The question for this part of the work was which of 11 crystals of two elements reaches a Fermi velocity of 9.2 ×10⁵ m/s, within 0.3 ×10⁵ m/s. We answered it with PBEsol calculations in SIESTA, one candidate after another.

The table below lists the mean nearest-neighbour distance of the candidates, taken from calculations carried out earlier.

\begin{tabular}{lrr}
\hline
candidate & structure & mean nearest-neighbour distance (Å) \\
\hline
Au3Pt & I4/mmm & 2.8226 \\
ScAs & NiAs type & 2.7426 \\
InNi3 & Cu3Au type & 2.6130 \\
AlIn & rock salt & 2.8658 \\
CrP & rock salt & 2.4076 \\
Ag3Pt & I4/mmm & 2.8303 \\
ZrNi & Cmcm & 2.6195 \\
CrB & Cmcm & 1.9597 \\
YIn3 & Cu3Au type & 3.2326 \\
HfNi & Cmcm & 2.6094 \\
TaGa & Cmmm & 2.7453 \\
\hline
\end{tabular}

Since earlier work on crystals of two elements found that a larger mean nearest-neighbour distance usually accompanies a higher Fermi velocity, the candidates were chosen with this in mind. The search opened with AlIn, which gave 13.2 ×10⁵ m/s. Since the value lay above the target, the next candidate was CrP, which has a smaller mean nearest-neighbour distance of 2.4076 Å, and its calculation returned 4.4 ×10⁵ m/s. A straight line through the last two results puts the target at a mean nearest-neighbour distance of about 2.6575 Å. Of the remaining candidates, ZrNi comes nearest with 2.6195 Å, and it gave 3.1 ×10⁵ m/s. The result for ZrNi moved away from the target, contrary to the rule of thumb, so the mean nearest-neighbour distance is evidently not all that counts. We continued the search from there. Since the value lay below the target, the next candidate was Ag3Pt, which has a larger mean nearest-neighbour distance of 2.8303 Å, and its calculation returned 9.2 ×10⁵ m/s. With this result the sought crystal had been found, and no further candidates were examined.